At which strain along [010] under uniaxial stress does the transverse strain of Zn3TeSeS (Imm2) come to −0.374 %, within 0.090 %? Calculations with r2SCAN, run in VASP, are used to settle this. Calculations are limited to a fixed set of settings, namely -3, -1.5, +1.5 and +3 %.

The first run, at −3 %, gives 0.868 %. It is known that a crystal that is stretched in one direction usually shrinks across it. With the value so far too high, the workflow continues on the side this indicates and calculates +1.5 %, which yields −0.435 %. The result is within the tolerance, so the workflow accepts it and stops the search.